## Search over pressure for a chosen volume per atom of Al (fcc)

Calculations with PBE+D4 in VASP are used to find the pressure at which Al (fcc) has a volume per atom of 14.691 Å³, within 0.100 Å³. Only the settings 0, 5, 10, 15 and 20 GPa are supported for runs.

A first calculation at 0 GPa gives 15.813 Å³. 10 GPa is chosen next because the value is too high and pressure lowers the volume per atom. The calculation returns 14.421 Å³. The results at 0 GPa and 10 GPa lie on either side of the target. A run at 5 GPa, in between, gives 15.032 Å³. Between 5 GPa and 10 GPa the result passes the target of 14.691 Å³, but both values stay outside the tolerance and no further setting is available. The best result is 14.421 Å³, at 10 GPa. A straight line through the two results reaches the target at about 7.8 GPa.